Search over strain along [110] under uniaxial stress for a target density in AlAs (zinc blende)

At which strain along [110] under uniaxial stress does the density of AlAs (zinc blende) come to 3.66 g/cm³, to within 0.01 g/cm³? Calculations with PBEsol in the unnamed plane-wave code are used to answer this. Calculations are available only at the following settings: -3, -1.5, 0, +1.5 and +3 %.

The initial setting is 0 %, and the corresponding result is 3.70 g/cm³. So far the result is too high. It is known that stretching a crystal usually lowers its density. The search therefore moves to +3 %, which yields 3.65 g/cm³. The deviation from the target is within the tolerance, and the search stops here. By interpolation between the results, the setting for exactly 3.66 g/cm³ is estimated at about +2.40 %.